We now use Quantum ESPRESSO and PBEsol to find out at what biaxial strain in the (111) plane the volume per atom of CsI (rock salt) comes to 56.30 Å³, allowing a tolerance of 0.05 Å³. You cannot pick any setting you like, though. A run can be carried out at 0, +1, +2 and +3 % only.

Starting at +3 %, we obtain 56.44 Å³. So far the value is too high. Since stretching a crystal usually gives it more volume, the next setting to try is +1 %, which gives 55.91 Å³. With the target bracketed by +1 % and +3 %, the next setting is +2 %, which gives 56.20 Å³. The settings +2 % and +3 % are neighbours, and the target of 56.30 Å³ lies between their results, but neither result is within the tolerance. The closest is +2 %, with 56.20 Å³. A straight line between the two results would reach the target at about +2.4 %.